**Which of the crystals of space group P3m1 meets a target density of states near the Fermi level**

This search looks for a density of states near the Fermi level of 0.17 states/eV per atom, within 0.01 states/eV per atom, among 9 crystals of space group P3m1, calculating one candidate at a time with LDA+SOC in GPAW 26.7.0. Before these calculations, all structures had been relaxed with PBE+D3(BJ). Each candidate's mean atomic mass is known in advance and listed below.

| candidate | mean atomic mass (u) |
|---|---|
| TaWSeS3 | 90.0 |
| Sn2TeSeS2 | 84.7 |
| TaMoSe2S2 | 83.2 |
| NbWSe2S2 | 83.1 |
| HfWSe2S2 | 97.4 |
| TiPtSe3S | 85.3 |
| Re2SeS3 | 91.3 |
| ZrPtSe3S | 92.5 |
| HfPtSe3S | 107.1 |

Among crystals of space group P3m1, earlier results link a higher mean atomic mass to a lower density of states near the Fermi level in most cases. The search uses this.

1. The first candidate is NbWSe2S2, with a density of states near the Fermi level of 0.47 states/eV per atom.
2. Above the target. Next is HfWSe2S2, whose mean atomic mass is higher at 97.4 u, giving 0.18 states/eV per atom.

With this result, the crystal sought is found after two runs.